Finding the right strain along [0001] under uniaxial stress for the density of Si7GeC8 (R3m)

In this part we want to find the strain along [0001] under uniaxial stress at which the density of Si7GeC8 (R3m) reaches 3.59 g/cm³, within 0.01 g/cm³. To answer this we ran calculations with PBE in VASP 6.6.1. The calculations could be done at -3, -2, -1 and 0 % only.

We started at -1 % and got 3.57 g/cm³. So far the value is too low. We know that stretching a crystal usually lowers its density, so the next step was -3 %, which gave 3.63 g/cm³. A linear estimate based on the last two runs gives about -1.7 %. We ran -2 %, as close to that as possible, and obtained 3.60 g/cm³. That is within the tolerance, so the search stops here.